### A hunt through crystals that contain chlorine for a given elastic constant C12

Candidate by candidate, vdW-DF-C09 calculations in SIESTA test 8 crystals that contain chlorine for an elastic constant C12 within 0.4 GPa of 13.4 GPa.

The following table collects the volume per atom of each candidate, as known from earlier calculations.

| candidate | structure | volume per atom (Å³) |
|---|---|---|
| MgCl2 | CdI2 type | 21.9 |
| MnCl2 | R-3m | 21.6 |
| CdCl2 | R-3m | 23.9 |
| Cs2ClF | P4/mbm | 29.4 |
| ZnCl2 | R-3m | 20.5 |
| CaCl2 | R-3m | 26.2 |
| HgCl2 | R-3m | 24.6 |
| CdCl2 | CdI2 type | 24.0 |

In earlier results for crystals that contain chlorine, candidates whose volume per atom is larger mostly have an elastic constant C12 that is lower. This guides which one the search tries.

First up is HgCl2, yielding 28.5 GPa.

To bring the value down, we try Cs2ClF, with a volume per atom of 29.4 Å³, which is larger. It returns 13.6 GPa.

This crystal fits the target, and the search finishes after two runs.